Searching crystals of space group P3m1 for a wanted elastic constant C33

Which of these 12 crystals of space group P3m1 has an elastic constant C33 of 21.8 GPa, within 0.9 GPa? I answered this with rev-vdW-DF2 calculations in VASP, one candidate after another. I list the mean nearest-neighbour distance of each candidate here, as known from earlier calculations.

| candidate | mean nearest-neighbour distance (Å) |
|---|---|
| AlSnPS | 2.45 |
| WSeS | 2.47 |
| AlBCO | 1.71 |
| BaIBr | 3.31 |
| Ag2PbSbI | 2.87 |
| AlGePS | 2.34 |
| HfSnS4 | 2.57 |
| CdIBr | 2.89 |
| GeIBr | 2.90 |
| TiSeS | 2.46 |
| ZrSeS | 2.61 |
| HfSeS | 2.59 |

Among crystals of space group P3m1, a larger mean nearest-neighbour distance has mostly gone with a lower elastic constant C33 in earlier results, so I let that guide which candidate to try.

The first candidate is AlSnPS, and its elastic constant C33 comes out as 29.4 GPa.

The result is too high. Next is ZrSeS, whose mean nearest-neighbour distance is larger at 2.61 Å, and it gives 39.7 GPa.

The rule of thumb fails for ZrSeS: the result moved away from the target. Clearly the mean nearest-neighbour distance is not all that matters. I keep searching. To bring the value down I go to a larger mean nearest-neighbour distance: BaIBr at 3.31 Å gives 10.5 GPa.

The last two results define a straight line that reaches the target at a mean nearest-neighbour distance of about 3.04 Å. Of the candidates not yet calculated, GeIBr (2.90 Å) is closest, and its result is 22.5 GPa.

The result is close enough to 21.8 GPa, which makes this the crystal I was after.